**Searching among crystals of four elements for a given maximum zone-centre phonon frequency without LO shift**

The question is which of 12 crystals of four elements has a maximum zone-centre phonon frequency without LO shift of 327.4 cm⁻¹ to within 30.0 cm⁻¹. The maximum zone-centre phonon frequency without LO shift is obtained candidate by candidate from MACE-MPA-0+D3(BJ) calculations in MACE. Earlier calculations provide the mean nearest-neighbour distance for each of the candidates, which we collect in the table below.

```
candidate,structure,mean nearest-neighbour distance (Å)
SiGeSn2O8,R3m,1.72
ZnCdPbO4,Pmma,2.08
LaTi2AgO6,P4/mmm,2.09
AlInSbP,R3m,2.47
ZnCdTeSe,R3m,2.61
LiZr2BiO6,P4/mmm,2.23
CdHgSeS,P3m1,2.59
Ba2LaTaO6,R-3,2.20
ZrTiSe2S2,P3m1,2.53
Ba2Ti3PbO9,P4/mmm,2.15
ZrHf3Se2S6,Cm,2.56
TiSi2SnO8,C2,1.68
```

For crystals of four elements, earlier results indicate that the mean nearest-neighbour distance and the maximum zone-centre phonon frequency without LO shift mostly move in opposite directions, with a larger mean nearest-neighbour distance going with a lower maximum zone-centre phonon frequency without LO shift. We let this guide the search.

1. For the first candidate, Ba2LaTaO6, the calculation gives 755.1 cm⁻¹.
2. The value is too high. A larger mean nearest-neighbour distance should help, so we take CdHgSeS, whose mean nearest-neighbour distance is 2.59 Å, and obtain 237.2 cm⁻¹.
3. A straight line through the last two results puts the target at a mean nearest-neighbour distance of about 2.52 Å. Of the candidates left, ZrTiSe2S2 comes nearest with 2.53 Å, and it gives 324.4 cm⁻¹.

The search is thus finished after three runs, since this crystal is the one we set out to find.